**Locating a crystal with a set maximum zone-centre phonon frequency without LO shift among crystals that contain bismuth**

Among 17 crystals that contain bismuth, one with a maximum zone-centre phonon frequency without LO shift of 425.4 cm⁻¹ (tolerance 20.0 cm⁻¹) is sought. Candidates are calculated one by one using vdW-DF-C09 in SIESTA. Values of mean atomic mass, available for all candidates, are given in the following table.

<table>
<tr><th>candidate</th><th>structure</th><th>mean atomic mass (u)</th></tr>
<tr><td>Bi2Te3</td><td>R-3m</td><td>160.2</td></tr>
<tr><td>LiBiBr4</td><td>R-3m</td><td>89.3</td></tr>
<tr><td>BiAs</td><td>R3m</td><td>142.0</td></tr>
<tr><td>BiSbTe3</td><td>R3m</td><td>142.7</td></tr>
<tr><td>GaBi</td><td>rock salt</td><td>139.4</td></tr>
<tr><td>GaBi</td><td>zinc blende</td><td>139.4</td></tr>
<tr><td>ScAlBi2O6</td><td>R3</td><td>58.6</td></tr>
<tr><td>AgBiCl4</td><td>C2/m</td><td>76.4</td></tr>
<tr><td>TaPb2BiO6</td><td>Pmna</td><td>90.0</td></tr>
<tr><td>SnBi</td><td>rock salt</td><td>163.8</td></tr>
<tr><td>PdBi2</td><td>I4/mmm</td><td>174.8</td></tr>
<tr><td>Li3Bi</td><td>P6_3/mmc</td><td>57.4</td></tr>
<tr><td>Mg3Bi2</td><td>P-3m1</td><td>98.2</td></tr>
<tr><td>BaPd2Bi2</td><td>P4/mmm</td><td>153.6</td></tr>
<tr><td>ZnNiBi2</td><td>P-3m1</td><td>135.5</td></tr>
<tr><td>BiSb</td><td>R3m</td><td>165.4</td></tr>
<tr><td>NiRuBi2</td><td>P-3m1</td><td>144.4</td></tr>
</table>

For crystals that contain bismuth, earlier results link a higher mean atomic mass to a mostly lower maximum zone-centre phonon frequency without LO shift. The next candidate is chosen on that basis. Run 1: PdBi2, 107.7 cm⁻¹. Below target. The next candidate, Mg3Bi2, has a lower mean atomic mass of 98.2 u and returns 231.7 cm⁻¹. The value falls short of the target. Next is Li3Bi, which has a lower mean atomic mass (57.4 u). Result: 414.1 cm⁻¹. The value agrees with 425.4 cm⁻¹ within tolerance, which identifies this crystal as the one being searched for.